### Finding the biaxial strain in the (0001) plane that gives SrPbF4 (R-3m) the wanted volume per atom

The question here is which biaxial strain in the (0001) plane gives SrPbF4 (R-3m) a volume per atom of 17.41 Å³, within 0.03 Å³, and we settled it with MACE-MPA-0 calculations in MACE. The available runs are restricted to -2, -1, 0, +1 and +2 %, and intermediate settings were not computed.

Starting at 0 %, we obtain 17.49 Å³.

Given that stretching a crystal usually gives it more volume, a value that is too high points toward −1 %, and the run there gave 17.32 Å³. No setting meets the tolerance. The target of 17.41 Å³ lies between the results at the neighbouring settings −1 % and 0 %, but neither is close enough. The nearest is 0 %, with 17.49 Å³, and a straight line between the two results reaches the target at about −0.5 %.